Our question is this: which pressure brings the density of LuNbO4 (P-4m2) to 8.435 g/cm³, to within 0.040 g/cm³? To find out, we run calculations with r2SCAN in VASP. We can only run the calculations at the following settings: 0, 5, 10 and 20 GPa. Values in between are not available.

We start at 20 GPa and get 8.957 g/cm³.

The current result is too high. We can use what we know, namely that pressure raises the density, to pick 5 GPa as the next setting. It gives 8.424 g/cm³.

This result is within the tolerance, and we are done after two runs.

An interpolation between the runs puts the exact value of 8.435 g/cm³ at about 5.31 GPa.